Among 8 crystals of space group C2, the one with a volume per atom of 13.9 Å³, within 0.7 Å³, is sought. Candidates are calculated one after another with PBEsol, using VASP.

The following table gives the known mean atomic mass of every candidate.

| candidate | mean atomic mass (u) |
|---|---|
| ZnCdHg4Te6 | 145.48 |
| SiGe4Sn | 72.89 |
| Cu2B2Te3S | 70.45 |
| Li2In4Bi2SeS3 | 88.86 |
| Al2GaIn2N5 | 42.34 |
| Mg2Cd2TeSe3 | 79.74 |
| GaIn3Te2Se2 | 103.42 |
| LiAl4Cu3O8 | 27.09 |

Among crystals of space group C2, earlier calculations indicate that those with a higher mean atomic mass generally also have a larger volume per atom, and the selection was made on this basis.

For the first candidate, Mg2Cd2TeSe3, the volume per atom comes out as 28.7 Å³. This result is too high, so a crystal with a lower mean atomic mass is taken next: LiAl4Cu3O8, with 27.09 u. It gives 11.3 Å³. By a straight line through the last two points, the target corresponds to a mean atomic mass of about 34.96 u. Al2GaIn2N5, with 42.34 u, is the closest of the remaining crystals and gives 12.4 Å³. A linear estimate based on the two most recent results suggests a mean atomic mass near 63.14 u. Calculated next is Cu2B2Te3S, the nearest remaining at 70.45 u, giving 19.1 Å³. Within the set of candidates, the search produced no match. According to the results and the rule governing the search, a mean atomic mass between 42.34 u and 70.45 u would be required. No untried candidate has a value in this interval. The result closest to it was 12.4 Å³, for Al2GaIn2N5.